Which of 11 crystals that contain copper has a volume per atom of 23.225 Å³, within 0.600 Å³? We calculate the volume per atom with r2SCAN+D3(BJ) in VASP, one candidate at a time. Each candidate's mean atomic mass is known in advance and appears in the table.

| candidate | mean atomic mass (u) |
|---|---|
| Cu2SeCl2 (Pmmm) | 55.39 |
| CuTe (Pmmn) | 95.57 |
| CuSnO3 (Pmma) | 46.05 |
| CuS (wurtzite) | 47.80 |
| CuBiSeCl2 (Cmcm) | 84.48 |
| CuS2 (R-3m) | 42.56 |
| GaCuBr4 (P2/m) | 75.48 |
| Zn3Cu2Cl2O4 (I4/mmm) | 41.65 |
| Cu2SeI2 (Pmmm) | 91.97 |
| CuPbH12N2O6 (P-1) | 18.49 |
| Cu2SeBr2 (Pmmm) | 73.17 |

A useful pattern from earlier results: among crystals that contain copper, a higher mean atomic mass mostly comes with a larger volume per atom. We will use this as a guide. To begin, we take CuS, which gives 16.877 Å³. Since the value falls short, we look for a higher mean atomic mass. Cu2SeBr2 has 73.17 u, and its result is 26.387 Å³. To bring the value down toward the target, we try Cu2SeCl2, with a lower mean atomic mass of 55.39 u. The result is 22.978 Å³. This crystal matches the target closely enough, and the search is complete.